Which biaxial strain in the (0001) plane gives MgZnSe2 (P3m1) the mean nearest-neighbour distance I wanted

To find the biaxial strain in the (0001) plane that brings the mean nearest-neighbour distance of MgZnSe2 (P3m1) to 2.4909 Å (within 0.0010 Å), I ran a series of PBEsol calculations in VASP 6.6.1. For this I'm restricted to runs at -1, 0, +1 and +2 %.

My first run was at +1 %, which gives 2.4826 Å.

So far the value is too low. We know that stretching a crystal usually moves its atoms apart, so the next setting I tried was +2 %. It gave 2.4906 Å.

That meets the target within the tolerance, after two runs.